One candidate at a time, the transverse speed of sound is calculated with LDA in SIESTA 5.4.2 until one of 12 crystals that contain aluminium gives 2.172 km/s within 0.100 km/s.

Mean nearest-neighbour distance of each candidate, from earlier calculations:

```
candidate      structure  mean nearest-neighbour distance (Å)
Al2CuAsSe2         I-4m2                                 2.40
Al2CuAgS4            I-4                                 2.29
AlB2PN2               Cm                                 1.59
Al2AsP             P-4m2                                 2.39
LiAlGe      half-Heusler                                 2.56
Al4As3P            P-43m                                 2.40
Sc2AlN3            P-3m1                                 2.14
Hf3AlC             Pm-3m                                 2.37
ScAlN2            P4/mmm                                 2.13
AlAg                R-3m                                 2.75
AlRu2Mo          Heusler                                 2.61
CsAlO2             Fd-3m                                 2.14
```

The choice of candidate relies on earlier results for crystals that contain aluminium, in which a larger mean nearest-neighbour distance mostly came with a lower transverse speed of sound.

First run on LiAlGe: 4.071 km/s.

A larger mean nearest-neighbour distance should lower the result. Candidate AlAg (2.75 Å) gives 2.147 km/s.

This crystal meets the target within tolerance, found after two runs. End of search.